Finding the pressure that gives Li2MgSi2O6 (R-3) a chosen effective hole mass

The question now is at which pressure the effective hole mass of Li2MgSi2O6 (R-3) reaches 2.56 mₑ, to within 0.03 mₑ. I answer it with PBE+D3 calculations in CP2K 2026.2. The geometries used here come from an earlier relaxation with PBE, which is a different method. Runs are possible at 0, 3, 6, 9 and 12 GPa, and at no other settings.

To start, I take 0 GPa and get 2.66 mₑ. My first run used a setting at one end of the range, and the value came out too high. That leaves settings on one side only, so I try 6 GPa next, which gives 2.24 mₑ.

With the target somewhere between the results at 0 GPa and 6 GPa, I choose 3 GPa next. There I get 2.57 mₑ. That is within the tolerance, so I stop here.